# Crystals of space group Pm: selection by transverse speed of sound

The aim is to find which of 13 crystals of space group Pm has a transverse speed of sound of 4.522 km/s, within 0.100 km/s. The transverse speed of sound is calculated with PET-OMat-S in UPET 0.3.1, one candidate at a time. From earlier calculations, the mean nearest-neighbour distance is known for every candidate. The values are shown below.

```json
[
  {"candidate": "Si3GeSnC3", "mean nearest-neighbour distance (Å)": 1.9843},
  {"candidate": "Ni3IrSi3Ge", "mean nearest-neighbour distance (Å)": 2.3343},
  {"candidate": "CsBaSb4", "mean nearest-neighbour distance (Å)": 3.1812},
  {"candidate": "Nb3VB4", "mean nearest-neighbour distance (Å)": 2.1106},
  {"candidate": "AlGa5As5N", "mean nearest-neighbour distance (Å)": 2.3101},
  {"candidate": "B4Sb2AsP", "mean nearest-neighbour distance (Å)": 2.0681},
  {"candidate": "Zr3Hf4IrSi8", "mean nearest-neighbour distance (Å)": 2.5734},
  {"candidate": "Ni3RuSi3Ge", "mean nearest-neighbour distance (Å)": 2.3364},
  {"candidate": "CuAg5Sn2", "mean nearest-neighbour distance (Å)": 2.8980},
  {"candidate": "Mg2Zn2CdTe5", "mean nearest-neighbour distance (Å)": 2.7387},
  {"candidate": "Ti3NiPd4Si8", "mean nearest-neighbour distance (Å)": 2.4329},
  {"candidate": "HfTi2WSi4", "mean nearest-neighbour distance (Å)": 2.5091},
  {"candidate": "ZrNi2PdSi4", "mean nearest-neighbour distance (Å)": 2.3825}
]
```

In earlier results for crystals of space group Pm, those with a larger mean nearest-neighbour distance mostly had a lower transverse speed of sound. The search relies on this trend when choosing candidates. The first calculation is made for Mg2Zn2CdTe5 and yields 1.820 km/s. Because the last result is too low, the search moves to a crystal with a smaller mean nearest-neighbour distance, namely Si3GeSnC3 (1.9843 Å). The result is 4.477 km/s. That result is within the tolerance, so this is the crystal that was sought.